Problem: at which pressure does the density of PtSn2Se6 (P-3m1) reach 7.019 g/cm³, to within 0.040 g/cm³? This is answered by calculations with rev-vdW-DF2 in CP2K. The runs are restricted to 0, 1.5, 3, 4.5 and 6 GPa, and no other settings are available.

Starting at 0 GPa, the calculation gives 6.720 g/cm³. The value so far is too low. Since pressure raises the density, the next setting to try is 3 GPa, which gives 7.210 g/cm³. A linear estimate from the last two runs puts the target near 1.8 GPa. We take the closest setting, 1.5 GPa, and obtain 6.996 g/cm³. The result agrees with the target of 7.019 g/cm³ within the tolerance, so no further runs are needed.